## Adjustment of biaxial strain in the (110) plane to meet a minimum direct gap specification for AlAgSe2 (I-42d)

To find the biaxial strain in the (110) plane that brings the minimum direct gap of AlAgSe2 (I-42d) to 1.131 eV (within 0.009 eV), a series of PBE+D3(BJ) calculations was run in CP2K. Only the following settings can be checked: -3, -1.5, 0, +1.5 and +3 %.

At -3 %, the starting point, the result is 1.319 eV. Run one was made at the end of the range and returned too high a value. That leaves settings on one side only. 0 % comes next and gives 1.238 eV. Drawing a straight line through the last two results puts the target near +4.0 %. At +3 %, the nearest setting available, the result is 1.134 eV. Since this is within tolerance, the search ends after three runs.